### Which of the crystals that contain indium has the wanted band gap

Which of 10 crystals that contain indium has a band gap of 1.0 eV, within 0.2 eV? The band gap is calculated for one candidate at a time, with G0W0@HSE06 in VASP. The crystal structures were relaxed beforehand with r2SCAN.

Candidates and their known mean atomic mass:

| candidate | structure | mean atomic mass (u) |
|---|---|---|
| YSc2InN4 | Cm | 44 |
| Ga2InAs2P | Imm2 | 73 |
| Ga3InP4 | P-43m | 56 |
| InAgS2 | R-3m | 72 |
| TaInO4 | P2/c | 60 |
| InCu2BTe4 | I-4 | 95 |
| TaNbIn2O8 | P2 | 53 |
| Ga3InSb4 | P-43m | 101 |
| ScIn3C3 | P6_3/mmc | 61 |
| Ga3In2As5 | Imm2 | 81 |

Earlier results for crystals that contain indium show a trend. Those with a higher mean atomic mass mostly have a smaller band gap. This guides the choice of the next candidate.

The first candidate is Ga2InAs2P. Its band gap comes out as 1.6 eV.

The result is above the target. Ga3In2As5 has a higher mean atomic mass (81 u) and is tried next. It gives 1.0 eV.

This is the crystal that was looked for. The search ends here.